For a set of 12 crystals of space group C2/m that contain germanium, a candidate with a band gap of 0.606 eV, within 0.100 eV, was sought. The calculations were performed with GPAW and r2SCAN, one candidate at a time.

The table below summarizes the mean atomic mass of the candidates, which was known prior to the search.

\begin{tabular}{lr}
\hline
candidate & mean atomic mass (u) \\
\hline
SiGe & 50 \\
MgZnGeO4 & 32 \\
NbWGe4 & 95 \\
SiGe2Sn3N6 & 51 \\
Zn2Si2GeO8 & 30 \\
Ge8Te3Se2S3 & 76 \\
Ge6Te3Se2S & 84 \\
SiGe2 & 58 \\
NbW2Si4Ge2 & 80 \\
Ge & 73 \\
Ge4Te3Se & 94 \\
HfSiGe2O8 & 40 \\
\hline
\end{tabular}

The choice of the next candidate was based on earlier results for crystals of space group C2/m that contain germanium, according to which a higher mean atomic mass is mostly accompanied by a smaller band gap.

1. A value of 0.285 eV was obtained for the first candidate, Ge6Te3Se2S.
2. A crystal with a lower mean atomic mass was required, since the result was too low. For NbW2Si4Ge2, with 80 u, the calculation yielded 0.000 eV.
3. Contrary to expectation, the value obtained for NbW2Si4Ge2 lies further from the target, showing that the mean atomic mass alone does not govern the outcome. The search was continued. As the value was too low, Ge was taken next because of its lower mean atomic mass of 73 u. A value of 0.000 eV was obtained.
4. The result lay below the target. Accordingly, a candidate with a lower mean atomic mass was selected, namely SiGe2Sn3N6 (51 u), which gave 0.000 eV.
5. This result is too low, so a crystal with a lower mean atomic mass was chosen next: HfSiGe2O8, whose mean atomic mass is 40 u. It gave 3.085 eV.
6. According to a linear estimate, the target corresponded to a mean atomic mass of about 49 u. The next candidate was SiGe (50 u), which gave 0.669 eV.

Since this result lies within the tolerance, the search was concluded with this crystal.